Find the pressure for which the mean nearest-neighbour distance of CrMoO6 (P4/mmm) equals 1.8093 Å, within 0.0009 Å. The calculations use LDA and run in CP2K. A calculation is possible at 0, 2.5, 5 and 7.5 GPa, but at no other setting.

We start at 0 GPa. The result is 1.8160 Å.

The value so far is too high. We know that pressure usually brings the atoms closer together. So the next setting is 2.5 GPa, on the side this points to. It gives 1.8094 Å.

The target of 1.8093 Å is reached within the tolerance. The search ends after two runs.